Goal: find the share of Mo replaced by Ta at which MoN (WC type) has a lattice parameter a of 2.9354 Å, within 0.0070 Å. We use MACE-MPA-0 calculations in MACE 0.3.16. Values are available at 0, 33.3, 66.7 and 100 %. Other settings have no entries.

The first run, at 100 %, gives 2.9740 Å. At the end setting of the first run, the value was too high. So the search can only move one way. 66.7 % comes next, with a result of 2.9312 Å. That is within the tolerance. In total the search took two runs. By interpolation between the runs, the value 2.9354 Å lies at about 70.0 %.